# Target effective electron mass within crystals that contain cadmium

Goal: find which of 11 crystals that contain cadmium has an effective electron mass of 0.173 mₑ, within 0.020 mₑ. We calculate the effective electron mass one candidate at a time with r2SCAN in VASP. The structures used here were relaxed with PBE first.

Each candidate's band gap is known from previous calculations and listed below.

<table>
<tr><th>candidate</th><th>structure</th><th>band gap (eV)</th></tr>
<tr><td>Na2Li4CdCl8</td><td>I4/mmm</td><td>4.84</td></tr>
<tr><td>Zn3CdSe4</td><td>Amm2</td><td>1.36</td></tr>
<tr><td>CdSi2GeO7</td><td>C2</td><td>3.48</td></tr>
<tr><td>Ca2MgCdF8</td><td>Pmm2</td><td>5.46</td></tr>
<tr><td>CdSO4</td><td>Pmn2_1</td><td>3.69</td></tr>
<tr><td>MgZn3Cd2O6</td><td>Cm</td><td>0.98</td></tr>
<tr><td>Cd7Se2S5</td><td>R3m</td><td>1.00</td></tr>
<tr><td>ScInCdO4</td><td>Imma</td><td>2.33</td></tr>
<tr><td>Zn3CdS4</td><td>Amm2</td><td>2.09</td></tr>
<tr><td>Cd2SeS</td><td>R3m</td><td>1.00</td></tr>
<tr><td>Cs2CdHgF6</td><td>Fm-3m</td><td>2.34</td></tr>
</table>

In earlier results for crystals that contain cadmium, those with a larger band gap mostly showed a larger effective electron mass. So we lean on the band gap when choosing.

1. The first run is Zn3CdSe4, giving 0.111 mₑ.
2. Too low, so we chose ScInCdO4, with a larger band gap of 2.33 eV. It gives 0.284 mₑ.
3. A straight line through the last two results puts the target at a band gap of about 1.71 eV. Of those left, Zn3CdS4 (2.09 eV) is closest, and it gives 0.180 mₑ.

So this crystal is the one the search was after. Done after three runs.